Search over pressure for KCuH2O2 (C2). Goal: lattice parameter c = 3.7701 Å within 0.0300 Å. Runs: PBEsol, Quantum ESPRESSO. Runs are available only at 0, 2.5, 5 and 10 GPa.

Initial setting 10 GPa, result 3.4606 Å. Because pressure usually shortens the lattice parameters, a value that is too low calls for a step toward 2.5 GPa. Run at 2.5 GPa: 3.7793 Å.

That meets the tolerance. No further runs needed. For reference: 3.7701 Å exactly at about 2.72 GPa (interpolated).